The pressure at which the lattice parameter a of WPb2 (P6_222) attains 5.458 Å, to within 0.002 Å, is to be determined. For this purpose, calculations are carried out with PET-OMAD-S using UPET. The settings open to calculation are restricted to 0, 0.5, 1 and 1.5 GPa.

The first run, at 0.5 GPa, gives 5.448 Å. Because the current result is too low and pressure usually shortens the lattice parameters, the search proceeds to 0 GPa. The value found there is 5.458 Å. Since this falls within the tolerance, the search is complete, two runs having been made.